We seek the biaxial strain in the (0001) plane at which ZnTe (P6_3mc) has a strain normal to the plane of -0.599 %, to within 0.100 %, and determine it with PBEsol calculations in VASP 6.6.1. We are restricted to the settings -2, -1, +1 and +2 %, since these are the only ones for which calculations can be run.

The first run, at +2 %, gives -1.163 %. It helps here to recall that a crystal that is stretched in a plane usually gets thinner across it. The value obtained so far is too low, so the next run uses -1 %, on the side this indicates, and yields 0.595 %. A linear estimate from the last two runs places the target near +1.0 %. We take the nearest available setting, +1 %, and obtain -0.587 %. At +1 % we obtain -0.587 %, which meets the target of -0.599 %. The search took three runs.